The question here is at which pressure the density of NbW2MoS8 (P3m1) reaches 6.37 g/cm³, to within 0.02 g/cm³. We answer it with PBE+D3(BJ) calculations in VASP. Any answer must be taken from the settings that can actually be run, which are 0, 1, 2 and 4 GPa.

A first calculation at 1 GPa yields 6.50 g/cm³. The current value is too high. It is known that pressure raises the density, so 0 GPa is the sensible next step. The run at 0 GPa gives 6.38 g/cm³. That is within the tolerance, and the search is complete.